# Share of Te replaced by S required for a target lattice parameter a in ZnTe (zinc blende)

Target: a lattice parameter a of 6.127 Å for ZnTe (zinc blende), to within 0.040 Å. Variable: share of Te replaced by S. Calculations: MACE-MPA-0+D3(BJ), MACE. Calculations are available only at 0, 25, 50, 75 and 100 %.

Run 1: 50 %, result 5.755 Å. Below target, direction unknown. A second run at 100 % gives 5.382 Å.

A straight line through the last two results puts the target near 0 %. At 0 %, the nearest setting available, the value is 6.118 Å. The deviation from the target 6.127 Å is within the tolerance, so the search stops here.